So for ScTaO4 (Cmmm), we're looking for the biaxial strain in the (100) plane where the band gap comes out at 2.52 eV, within 0.01 eV. The runs are PBE, done in PySCF 2.15.1. The geometries here were relaxed with PBEsol first. These calculations used them as they were. Runs are possible at -3, -2, -1 and 0 %. That's the full list.

The first run is at 0 %, and it gives 2.59 eV. Too high at the extreme setting. So we can drop that end and look only the other way. -1 % is next. The result is 2.56 eV.

The straight line through the last two results reaches the target near -2.3 %. So next is -2 %, the closest we have. That gives 2.52 eV. That is close enough to 2.52 eV. The search is done after three runs.